# Finding the biaxial strain in the (0001) plane that gives ZrWS4 (P-6m2) its desired volume per atom

The aim here is to find the biaxial strain in the (0001) plane at which ZrWS4 (P-6m2) attains a volume per atom of 18.940 Å³, to within 0.070 Å³. The answer comes from calculations with PBE+D3(BJ), run in GPAW 26.7.0. Within this study, a crystal can be computed at -2, -1, 0, +1 and +2 % only.

At 0 %, the starting point, the calculation returns 19.290 Å³. It is well established that stretching a crystal usually gives it more volume. As the current result was too high, the setting -2 % was the sensible next choice, and it returned 18.623 Å³. The two latest results, joined by a straight line, suggest about -1.0 %. At -1 %, the closest available value, the calculation gives 18.946 Å³. That is close enough to the target of 18.940 Å³, so the search stops after three runs.